## A target band gap among crystals of three elements

Among 11 crystals of three elements, we look for one with a band gap of 2.03 eV ± 0.20 eV. Candidates are calculated one by one with PBE0 in VASP 6.6.1. Structures had been relaxed with PBEsol before these calculations. For all candidates, the mean atomic mass is already available:

| candidate | structure | mean atomic mass (u) |
|---|---|---|
| NbBiO4 | Cmmm | 61 |
| Mg2AsI | P3m1 | 63 |
| YGaO3 | R3c | 41 |
| Mg4GeBr4 | P-43m | 54 |
| Ca3BiN | Pm-3m | 69 |
| GeSn3Te4 | R3m | 117 |
| Ti3GeO8 | P3m1 | 29 |
| GaIn2As3 | I-4m2 | 87 |
| NdGaO3 | Pnma | 52 |
| TiSi3O8 | R3m | 22 |
| PrClO | P4/nmm | 64 |

The choice uses a trend from earlier results for crystals of three elements: where the mean atomic mass is higher, the band gap is mostly smaller. The search starts with GeSn3Te4, which gives 0.93 eV. The result is below the target. A lower mean atomic mass is needed, so GaIn2As3 (87 u) comes next and gives 1.15 eV. The value falls short of the target, so the choice moves to a lower mean atomic mass. Ca3BiN (69 u) gives 1.65 eV. By a straight line through the last two points, the target lies near a mean atomic mass of 55 u. Mg4GeBr4, with 54 u, comes closest and gives 2.07 eV. The search is over: this is the crystal sought. Total: four runs.